## A worked search: formation energy across crystals of space group P2_1/c

Here we search among crystals. There are 10 crystals of space group P2_1/c to choose from. We want a formation energy of −0.977 eV/atom (within 0.100 eV/atom). Each calculation uses the unnamed code with PBEsol and covers one candidate.

Before we start, here is the mean nearest-neighbour distance of each candidate, taken from earlier calculations.

```
candidate,mean nearest-neighbour distance (Å)
RhSb2,2.61
ScTaPb2O6,2.12
RbCOF3,1.60
AgSb2,2.72
TiSnPb2O6,2.10
TiSe2,2.49
LuScAl2O6,1.85
MgInPO5,1.71
ZrHfSi2,2.58
AgP2,2.28
```

Among crystals of space group P2_1/c, a larger mean nearest-neighbour distance mostly goes with a higher formation energy. This guides our choice.

We begin with RbCOF3. Its calculated formation energy is −2.066 eV/atom. Since the value is too low, a crystal with a larger mean nearest-neighbour distance is chosen next. This is TiSnPb2O6, with 2.10 Å, and it gives −1.909 eV/atom. To bring the value up, the next candidate has a larger mean nearest-neighbour distance: TiSe2 (2.49 Å). The result is −0.993 eV/atom. So this is the crystal that matches the target of −0.977 eV/atom. The search ends.